The target here is a volume per atom of 11.879 Å³ for ZnSnO3 (C2/m), accepted within 0.020 Å³. Runs at different values of the pressure are calculated with rigid-ion Morse in LAMMPS until one meets it. No run can be made at settings other than 0, 1.5, 3 and 6 GPa.

At 0 GPa, the first calculation gives 12.123 Å³. A result that is too high can be corrected with a known relation, namely that pressure lowers the volume per atom. Following it, the search continues at 1.5 GPa, which gives 12.005 Å³. A straight line through the last two runs reaches the target at about 3.1 GPa. The nearest available setting is 3 GPa, which gives 11.891 Å³. This result is within the tolerance, so the search ends here.